# Matching a desired minimum direct gap across crystals of space group P3m1

The aim was to identify, among 11 crystals of space group P3m1, a crystal whose minimum direct gap is 1.60 eV to within 0.20 eV, with each candidate calculated in turn by AM05 in VASP 6.6.1. The crystal structures used in these calculations had previously been relaxed at the r2SCAN level.

The following table lists the mean atomic mass, already known, for each of the candidates.

\begin{tabular}{lr}
\hline
candidate & mean atomic mass (u) \\
\hline
MgZn2CdS4 & 49.5 \\
AlGa2As2P & 57.9 \\
BeCd5Te4Se2 & 103.3 \\
ZnCd5Te4Se2 & 108.0 \\
AlB2N3 & 15.1 \\
LaYIn2O6 & 55.3 \\
GaInP2 & 61.6 \\
GaIn5P6 & 69.1 \\
Al2GaB3N6 & 20.0 \\
MgCd5Te4Se2 & 104.6 \\
La2LuY3O9 & 57.6 \\
\hline
\end{tabular}

In earlier results for crystals of space group P3m1, crystals with a higher mean atomic mass mostly had a smaller minimum direct gap, which guides the selection here.

1. For the first candidate, BeCd5Te4Se2, the calculation gives 0.27 eV.
2. As the result is too low, GaIn5P6 was taken next because of its lower mean atomic mass, 69.1 u, and it gives 0.46 eV.
3. Being too low, this led us to a candidate with a lower mean atomic mass, namely MgZn2CdS4 (49.5 u), for which the calculation gives 1.67 eV.

As this value agrees with 1.60 eV within the tolerance, this is the crystal sought, and the search ends here.